The question here is at which biaxial strain in the (001) plane the density of BaSi (Cmcm) reaches 4.30 g/cm³, within 0.02 g/cm³, and we answer it with PBEsol calculations in VASP 6.6.1. The settings open to us are -3, -1.5, 0, +1.5 and +3 %, and no runs are possible in between.

At 0 %, the first calculation yields 4.51 g/cm³.

Our current value is too high. Physics points the way here: stretching a crystal usually lowers its density. Following that, we moved to +1.5 % and obtained 4.40 g/cm³.

From a straight line through the previous two points, the target should lie at roughly +2.9 %. Running at the nearest setting, +3 %, gives 4.30 g/cm³.

This meets the tolerance, and the search is finished.